This search covers 12 crystals that contain oxygen and targets an effective hole mass of 1.356 mₑ within 0.040 mₑ. The effective hole mass is calculated for each candidate in turn, with PBEsol in GPAW 26.7.0. The geometries used here come from earlier relaxations with LDA.

From earlier calculations, the candidates have the following values of band gap.

```
candidate	structure	band gap (eV)
ZrHf3O8	P-4m2	4.3
Ge4SN4O	Cm	2.7
SnSiO3	Amm2	0.9
ScGaIn2O6	R3	2.5
Ta2NbVO10	Pm	0.8
WAs2O7	P2_1/c	2.6
GeSnO3	Amm2	1.5
SiSe2O6	P2_1/c	4.2
La2SnPbO6	R3	2.6
Li2NbBiO6	R-3	1.7
CaPt3PbO8	R3m	0.3
MgZn2CdO4	Pm	0.7
```

For crystals that contain oxygen, earlier results suggest that the effective hole mass is mostly larger where the band gap is larger, and the search follows this trend. The first candidate is Li2NbBiO6, with an effective hole mass of 1.993 mₑ. To bring the value down, the search moves to a smaller band gap and takes CaPt3PbO8 (0.3 eV), which gives 1.359 mₑ. The search ends here, since this crystal is the one that matches 1.356 mₑ.